Which of 12 crystals that contain lithium has a minimum direct gap of 7.10 eV, within 0.20 eV? We calculated the minimum direct gap with HSE06 in VASP 6.6.1, one candidate at a time. The candidates and their mean nearest-neighbour distance, taken from earlier calculations, are given below.

| candidate | structure | mean nearest-neighbour distance (Å) |
|---|---|---|
| Li2Ga2TeSe3 | C2 | 2.4759 |
| Li2AgPSe4 | I-42m | 2.3511 |
| LiPbBr3 | cubic perovskite | 3.1985 |
| KLiHgTe2 | I-4m2 | 3.0547 |
| LiScRhSb | F-43m | 2.7641 |
| Li2Ga2TeO3 | C2 | 1.9497 |
| LiMg2AlSe4 | I-42m | 2.4609 |
| LiNbO3 | P4mm | 1.9100 |
| Li2HgSiTe3S | Cm | 2.4214 |
| Li3NbO4 | I-42m | 1.8961 |
| LiMg2GaS4 | I-42m | 2.3474 |
| LiTaO3 | R3c | 1.9382 |

For crystals that contain lithium, earlier results show that the minimum direct gap is mostly smaller where the mean nearest-neighbour distance is larger. The search made use of this.

The first calculation, for LiMg2GaS4, gives 4.40 eV. To raise the result, we chose Li3NbO4, whose mean nearest-neighbour distance is smaller (1.8961 Å). This gives 7.10 eV. Its value matches 7.10 eV within the tolerance, so this crystal is the one we looked for.